Target: band gap of 2.736 eV for ZrSnS4 (P-4m2), within 0.006 eV. Setting to vary: strain along [001] under uniaxial stress. Calculations with SCAN0 in VASP. Structures were relaxed beforehand with a different method, HSE06. The available settings are -3, -2, -1 and 0 %. Nothing in between can be run.

Initial setting 0 %. Got 2.653 eV. The value from the first run was too low. That run was already at an end of the available settings. So the search moves to the one side left. Next is -1 %, with 2.704 eV.

A line through the last two points hits the target near -1.6 %. Closest option is -2 %. Got 2.737 eV. That is within the tolerance. We stop here.